For Hf2TiVN4 (P4mm), we search for the pressure that brings the volume per atom to 10.26 Å³, within 0.01 Å³. Each run uses PBEsol in VASP 6.6.1. The available runs use 0, 2, 4 and 8 GPa, and nothing lies in between.

Starting at 0 GPa, we find 10.30 Å³.

At this point the value is too high. The next run uses 2 GPa, because pressure lowers the volume per atom, and it gives 10.23 Å³.

Between 0 GPa and 2 GPa, which sit next to each other among the settings, the result crosses 10.26 Å³. Neither value lies within the tolerance, so the search ends without a match. 2 GPa gives the nearest result, 10.23 Å³. Interpolating linearly, the target falls at about 1.1 GPa.